# Determination of the biaxial strain in the (001) plane at which Fe5Co3 (Cmmm) attains a target strain normal to the plane

The question addressed was at which biaxial strain in the (001) plane the strain normal to the plane of Fe5Co3 (Cmmm) attains 1.06 %, within 0.10 %. It was answered by MEAM calculations performed with LAMMPS 22 Jul 2025. Runs are available at -1.5, -0.75, +0.75 and +1.5 % only.

The starting point was -0.75 %, for which 0.53 % was found.

So far the result is too low. It is known that a crystal that is stretched in a plane usually gets thinner across it. Accordingly, -1.5 % is chosen as the next setting, and 1.06 % is obtained.

The tolerance is met, and the search is concluded with two runs in total.